**Dependence of the Fermi velocity of AlBSbN (Pmm2) on pressure**

For AlBSbN (Pmm2), the pressure was sought at which the Fermi velocity equals 7.83 ×10⁵ m/s to within 0.02 ×10⁵ m/s, using ABINIT 10.8.3 with PBEsol. No settings other than 0, 3, 6, 9 and 12 GPa are accessible in the calculations.

An initial calculation at 0 GPa resulted in 6.77 ×10⁵ m/s. A value that was too low was obtained with the first run, which used an extreme setting. Settings on one side only are left to be tried. 6 GPa was run next and yielded 7.63 ×10⁵ m/s. Since the target was approached but not reached, the setting was taken further to 9 GPa, where 7.76 ×10⁵ m/s was obtained. A straight line through the last two runs reaches the target at about 10.6 GPa. The nearest available setting, 12 GPa, gave 7.87 ×10⁵ m/s. Neither 9 GPa nor 12 GPa gives a result within the tolerance of the target, although 7.83 ×10⁵ m/s lies between the two. No further settings are available between them. The best result is 7.87 ×10⁵ m/s, obtained with 12 GPa, and the target corresponds to about 10.9 GPa on a straight line between the two results.